Aim: find the pressure at which Li2TaSbO6 (P4/m) has a lattice parameter a of 5.2763 Å, within 0.0070 Å. Calculations with PBE in VASP. Only the following settings are open for runs: 0, 3, 6 and 12 GPa.

At 0 GPa the first run gives 5.4098 Å. With the value too high, 6 GPa is taken next, since pressure usually shortens the lattice parameters. Obtained: 5.3362 Å. A straight line through the last two runs reaches the target at about 10.9 GPa. Nearest available setting 12 GPa: 5.2744 Å. The target was 5.2763 Å, and this result is within tolerance. Done.